Among 10 crystals of four elements, we look for one whose Debye temperature comes to 310.24 K, with a tolerance of 10.00 K. We compute the Debye temperature candidate by candidate, using r2SCAN in the unnamed plane-wave code.

The table below lists the volume per atom for each candidate, taken from earlier calculations.

| candidate | volume per atom (Å³) |
|---|---|
| Sc2InCu3O6 (C2/m) | 13.062 |
| ZrHf2C2N (P3m1) | 12.392 |
| Al2InCuO4 (P-6m2) | 10.818 |
| ZnBeTeSe (P3m1) | 22.672 |
| Al2In2As3P (Pm) | 24.807 |
| Mg2HgSeS2 (Cm) | 24.852 |
| Zr2TaC2N (P3m1) | 12.121 |
| GeSnSeS3 (C2/m) | 22.555 |
| KLaSn2O6 (Pmm2) | 13.379 |
| ScGaSi2O7 (C2) | 10.826 |

Among crystals of four elements, a larger volume per atom mostly goes with a lower Debye temperature, according to earlier results. This guides which candidate I pick next.

Our first calculation treats KLaSn2O6 and gives a Debye temperature of 539.64 K.

Because the result is too high, we move to a larger volume per atom and choose GeSnSeS3 (22.555 Å³). Its result is 307.38 K.

That is close enough to 310.24 K, and the search ends with this crystal.